**Selection by maximum zone-centre phonon frequency without LO shift among crystals of space group Cm that contain oxygen**

Target: a maximum zone-centre phonon frequency without LO shift of 895 cm⁻¹ within 20 cm⁻¹, among 11 crystals of space group Cm that contain oxygen. Each candidate is calculated in turn with PET-OMat-S in UPET. The table lists the bulk modulus of each candidate, as obtained in earlier calculations.

\begin{tabular}{lr}
\hline
candidate & bulk modulus (GPa) \\
\hline
ZnCdCo2O4 & 116.19 \\
Ta2NbAsO10 & 134.10 \\
Mn2BiSbO6 & 76.41 \\
Sc2FeBiO6 & 53.54 \\
HfVO4 & 136.51 \\
Ti3VO8 & 165.05 \\
TaVAl2O8 & 167.01 \\
HfW2SnN4O4 & 190.42 \\
Ta3NbN4O4 & 220.60 \\
Mg3CdO4 & 105.68 \\
Ta3SbN4O4 & 208.96 \\
\hline
\end{tabular}

The choice is guided by earlier results for crystals of space group Cm that contain oxygen: where the bulk modulus is higher, the maximum zone-centre phonon frequency without LO shift is mostly higher as well.

The search starts with ZnCdCo2O4, whose maximum zone-centre phonon frequency without LO shift comes out as 510 cm⁻¹. Too low. Next is Ta3NbN4O4, whose bulk modulus is higher at 220.60 GPa, giving 924 cm⁻¹. A straight line through the last two results puts the target at a bulk modulus of about 213.29 GPa. Of those left, Ta3SbN4O4 comes nearest (208.96 GPa) and gives 939 cm⁻¹. With Ta3SbN4O4, the result moves away from the target despite its bulk modulus. The search proceeds. To bring the value down, HfW2SnN4O4 with a lower bulk modulus (190.42 GPa) is calculated next: 903 cm⁻¹. The result is within the tolerance, and this crystal is the one sought.